Calculations with rSCAN in GPAW 26.7.0 are used to find which of 12 point defects in crystals that contain aluminium has a change in volume per atom of 4.657 % to within 0.300 %, treating one candidate at a time. The following table gives, for each candidate, the distance to the site's neighbours taken from earlier calculations.

```
candidate   crystal structure                                           defect  mean distance to neighbours (Å)
Al2SbAs                  P3m1                                         16.7% Zn                           2.5020
Al2Ga4AsP5                 Cm                                           25% Sn                           2.5780
AlIn5N6                 P-4m2                                          16.7% C                           2.1330
Nb2AlC               P6_3/mmc                                           25% Sn                           3.0625
AlGa2AsP2                P3m1                       Pb-doped, cell of 24 atoms                           2.6817
AlRu                CsCl type                                           25% Nb                           2.6252
AlGa5P2N4                  Cm                                            25% C                           2.0381
AlGa2As3                   Pm                       Te-doped, cell of 24 atoms                           2.6927
AlSb                    I-4m2  25% Sn, −1.5% biaxial strain in the (001) plane                           2.8767
YScAlN3                  P3m1                                         16.7% Se                           2.7488
YAlAsP                   Pmm2                                           25% Si                           2.3749
AlF3                ReO3 type                       Ti-doped, cell of 32 atoms                           1.9492
```

Earlier results for point defects in crystals that contain aluminium show that those with a larger distance to the site's neighbours mostly have a larger change in volume per atom. This guides the choice of candidates.

The search starts with Al2SbAs with 16.7% Zn, for which the calculation gives -0.556 %. Because the result lies below the target, the choice falls on a crystal with a larger distance to the site's neighbours, namely AlSb with 25% Sn (2.8767 Å). The calculated value is 4.855 %. The crystal thus meets the target of 4.657 %, and the search concludes.